Searching among crystals that contain aluminium for a chosen effective hole mass

The aim of this search is to find which of 11 crystals that contain aluminium has an effective hole mass of 1.12 mₑ, within 0.04 mₑ. The effective hole mass is calculated with LAK in VASP 6.6.1 for one candidate at a time.

Earlier calculations provide the band gap of each candidate, and the table below summarises them.

| candidate | structure | band gap (eV) |
|---|---|---|
| Al3InSbAs3 | Ima2 | 1.2 |
| Al4GaAs5 | Cm | 2.0 |
| Al5Ga2In3As10 | Pm | 1.2 |
| Al2InSb3 | P3m1 | 1.0 |
| Al5As2P3 | I-4m2 | 2.2 |
| ScAlIn2N4 | Cm | 1.9 |
| GaAlAs2 | P-4m2 | 1.7 |
| Al3As2P | I-4m2 | 2.2 |
| BaZrAl2O6 | R32 | 3.5 |
| Al4Sb3As | P-43m | 1.2 |
| AlIn3As4 | Pm | 0.7 |

Earlier results for crystals that contain aluminium indicate that a larger band gap mostly goes together with a larger effective hole mass. The choice of candidates was based on this.

1. The first candidate is Al4Sb3As, and its effective hole mass comes out as 0.21 mₑ.
2. The value falls short of the target, and the search therefore moves to a larger band gap. For BaZrAl2O6, with a band gap of 3.5 eV, the result is 1.09 mₑ.

With this result the search is complete: this crystal is the one that was looked for, and it took two runs to find it.